Finding the pressure that gives ZnH6C2 (P2_1/c) a target band gap

For ZnH6C2 (P2_1/c), the band gap should come to 4.00 eV, within 0.02 eV. Calculations with rVV10 in the unnamed plane-wave code determine the pressure needed. Calculations are available only at the following settings: 0, 2, 4 and 8 GPa.

We start at 0 GPa and obtain 4.13 eV.

Starting at an extreme setting gave a value above the target. The remaining candidates therefore all lie on one side, and 4 GPa is tried next. The result is 3.91 eV.

A straight line through the last two runs reaches the target at about 2.4 GPa. The nearest available setting is 2 GPa, which gives 4.00 eV.

The result is close enough to the target of 4.00 eV, and the search stops here.